## Choosing the pressure to tune the mean nearest-neighbour distance of La3Si2 (P4/mbm)

Using Quantum ESPRESSO and LDA, we sought the pressure at which the mean nearest-neighbour distance of La3Si2 (P4/mbm) comes to 2.840 Å, with a tolerance of 0.002 Å. We can run at 0, 1, 2, 3 and 4 GPa and at no other setting.

At 0 GPa, the starting value is 2.850 Å. The value so far is too high. Since pressure usually brings the atoms closer together, the next setting is 2 GPa, which gives 2.828 Å. From a straight line through the last two runs, the estimate is 0.9 GPa. The run at 1 GPa, nearest to it, gives 2.839 Å. That is within tolerance, so no further run is needed. The search took three runs.